The task is to find, among 13 crystals that contain antimony, one with a maximum zone-centre phonon frequency without LO shift of 635 cm⁻¹, within 20 cm⁻¹. Candidates are calculated one by one with PET-MAD-S 1.6 in UPET.

Earlier calculations give the mean nearest-neighbour distance for each candidate. The values are listed below.

| candidate | mean nearest-neighbour distance (Å) |
|---|---|
| Ga5SbAs2P2 (Imm2) | 2.44 |
| Ga6SbAs3N2 (P3m1) | 2.22 |
| AlIn2Sb3 (P3m1) | 2.75 |
| In4SbAsP2 (Cm) | 2.60 |
| PbSb2P2I2 (R3m) | 2.91 |
| CuAuSnSb (P3m1) | 2.70 |
| Li2AgSbO4 (P-6m2) | 2.05 |
| Na6BiSb (P-6m2) | 3.13 |
| Ga2SbP (P-4m2) | 2.47 |
| NaSrSb (P-62m) | 3.25 |
| ScSbTe2S (Cm) | 2.71 |
| Al3Ga2Sb5 (I-4m2) | 2.67 |
| Si3Sb4 (I-43d) | 2.62 |

Earlier results for crystals that contain antimony show that a larger mean nearest-neighbour distance mostly goes with a lower maximum zone-centre phonon frequency without LO shift. This guides the choice among these candidates.

The search begins with Ga2SbP. The result is 325 cm⁻¹. Since the result is too low, the next choice is Li2AgSbO4, with a smaller mean nearest-neighbour distance of 2.05 Å. The calculation gives 631 cm⁻¹. The result matches the target within the tolerance. The search ends with this crystal after two runs.